At which pressure does the lattice parameter a of PbClF (P4/nmm) reach 4.013 Å, within 0.007 Å? I ran PBEsol calculations in VASP to find out. Calculations were possible at 0, 2, 4 and 6 GPa, and at no other settings.

Starting at 6 GPa gives 3.963 Å. The value so far is too low. Since pressure usually shortens the lattice parameters, the next run goes to 4 GPa, which gives 3.994 Å.

Drawing a straight line through the last two results puts the target near 2.8 GPa. I ran the nearest setting, 2 GPa, and got 4.028 Å. This search ends without a match. The target, 4.013 Å, falls between the results for the neighbouring settings 2 GPa and 4 GPa, and neither is close enough. 2 GPa comes nearest, with 4.028 Å. A linear estimate puts the target at roughly 2.9 GPa.